Finding the biaxial strain in the (001) plane that gives IrW (Pmma) a target product of resistivity and mean free path

The question addressed here is what biaxial strain in the (001) plane gives IrW (Pmma) a product of resistivity and mean free path of 7.22 ×10⁻¹⁶ Ω m², to within 0.02 ×10⁻¹⁶ Ω m². Each step is a calculation with PBEsol, carried out in the unnamed code. The available settings are limited to -0.75, 0, +0.75 and +1.5 %.

A first calculation at +0.75 % returns 7.45 ×10⁻¹⁶ Ω m². The value is above the target. With only one point the direction is unclear, so +1.5 % is tried next, giving 7.68 ×10⁻¹⁶ Ω m². On a straight-line estimate the target falls at about 0.00 %, so the next run is at the nearest setting, 0 %. It gives 7.30 ×10⁻¹⁶ Ω m². The direction was correct but the step too short. A run at -0.75 % returns 7.23 ×10⁻¹⁶ Ω m². The value is accepted, being within the tolerance, and the search ends.